CdPbTeS (R3m): tuning the lattice parameter a through the share of Te replaced by As

For CdPbTeS (R3m), the lattice parameter a depends on the share of Te replaced by As. The aim is a lattice parameter a of 4.1704 Å, within 0.0020 Å. We calculate it with PBEsol in the unnamed plane-wave code. Only the settings 0, 7.69, 14.29 and 25 % can be computed. Values between them are not available.

A first calculation at 7.69 % yields 4.1760 Å. So far the value is too high. To learn which way to go, we calculate at 14.29 % as well. This gives 4.1717 Å. The target of 4.1704 Å is thus met. The search required two runs.